### Biaxial strain in the (001) plane as a control on the density of ScN (rock salt)

The task: find the biaxial strain in the (001) plane at which ScN (rock salt) has a density of 4.453 g/cm³, within 0.010 g/cm³. We calculate with AM05 in VASP. Runs are available at -3.6, -2.4, -1.2 and 0 % and at no other setting, so the answer must be one of these.

A first calculation at -3.6 % gives 4.622 g/cm³.

So far the result is too high. We know that stretching a crystal usually lowers its density. This points us to -1.2 %, and the run there gives 4.457 g/cm³. The result matches 4.453 g/cm³ within the tolerance, which ends the search.